# Finding the strain along [010] under uniaxial stress at which MgSO4 (Cmcm) reaches a target volume per atom

To find the strain along [010] under uniaxial stress that gives MgSO4 (Cmcm) a volume per atom of 11.013 Å³ (within 0.008 Å³), I ran a series of PET-MAD-S 1.6 calculations in UPET 0.3.1. The set of settings is fixed at -2.25, -1.5, -0.75 and 0 %, and runs outside that set are not possible.

A first run at -0.75 % comes out at 10.959 Å³. So far the result is too low, and because stretching a crystal usually gives it more volume, the search moves to 0 %. That run gives 11.013 Å³. That is within the tolerance, so 0 % is the answer, with a value of 11.013 Å³. The search took two runs.